The task here is to find the biaxial strain in the (100) plane that brings the band gap of MgHgF4 (Cmmm) to 2.036 eV, with a tolerance of 0.008 eV. The answer comes from calculations with PBE using CP2K 2026.2. Calculations are available only at the following settings: -1.6, -0.8, 0, +0.8 and +1.6 %.

Our starting point is 0 %, which gives 2.060 eV. The result is too high, but one run says nothing about the direction. A second run at +0.8 % gives 2.022 eV. Since 0 % and +0.8 % are adjacent settings and their results bracket 2.036 eV without either being close enough, no setting satisfies the target. The best we can do is +0.8 %, which gives 2.022 eV. A straight line through the two results crosses the target near +0.51 %.